I searched for the pressure at which the lattice parameter c of Sb2TeS2 (I4/mmm) is 12.3069 Å, give or take 0.0400 Å, using PET-OMat-S in UPET. Keep in mind that the calculations can only be done at 0, 2, 4 and 8 GPa.

The first run, at 2 GPa, gave 12.5499 Å. With the current value too high, and given that pressure usually shortens the lattice parameters, the sensible next step was 8 GPa. It produced 12.2095 Å.

The target lies between the results at 2 GPa and 8 GPa, so I tried 4 GPa, which lies between them. It gave 12.4018 Å. Neither of the adjacent settings 4 GPa and 8 GPa gets within the tolerance, although 12.3069 Å lies between what they give. The best of them is 4 GPa, with 12.4018 Å. By linear interpolation the target would be reached at about 6.0 GPa, which is not one of the available settings.